For Hf2Mo2CN3 (P-6m2), we look for the strain along [11-20] under uniaxial stress at which the mean nearest-neighbour distance comes to 2.2233 Å, allowing 0.0007 Å either way. We use PBEsol in VASP 6.6.1 for each calculation. For this question, the runs are limited to -3, -1.5, 0, +1.5 and +3 %. Other settings cannot be computed here.

The first run, at 0 %, gives 2.2214 Å.
The value so far is too low. Since stretching a crystal usually moves its atoms apart, the next run uses +3 %, and it gives 2.2252 Å.
A straight line through the last two runs reaches the target at about +1.5 %. The nearest setting available is +1.5 %, and it gives 2.2235 Å.
Good, that lies within the tolerance of the target value. The search ends here.